Setting the change in volume per atom of NbB2 (P6/mmm) through control of pressure

At which pressure the change in volume per atom of NbB2 (P6/mmm) reaches -2.65 %, within 0.10 %, is determined below by a series of rev-vdW-DF2 calculations in CP2K. The available runs are restricted to the settings 2, 4, 6 and 8 GPa.

The first run, at 2 GPa, gives -0.69 %. Because the initial run was made at the extreme setting and its value was too high, the search could continue in one direction only. At 4 GPa the value is -1.35 %.

A linear estimate from the last two runs places the target near 7.9 GPa. The closest setting available, 8 GPa, yields -2.60 %. With this result the target of -2.65 % is met within the tolerance, and the search ends.